### Finding the biaxial strain in the (001) plane that gives Ga6SbN5 (Cm) a chosen volume per atom

At what biaxial strain in the (001) plane does the volume per atom of Ga6SbN5 (Cm) reach 14.2 Å³, to within 0.1 Å³? We answer this with calculations using LDA in VASP. The choice is restricted to 0, +1, +2 and +3 %, since these are the only settings at which a run can be made.

Starting at 0 %, we find 13.3 Å³.

So far the value is too low. Physics gives a clear hint here: stretching a crystal usually gives it more volume. Following that hint, we move to +1 % and obtain 13.5 Å³.

Right direction, not far enough. At +2 %, one step further, the result is 13.7 Å³.

The last step went the right way but not far enough, so we go on to +3 %. This gives 14.2 Å³.

That is close enough to the target of 14.2 Å³, so we stop.

The table below lists all runs described above, in the order in which they were carried out.

```
strain (%)	volume per atom (Å³)
0	13.3
1	13.5
2	13.7
3	14.2
```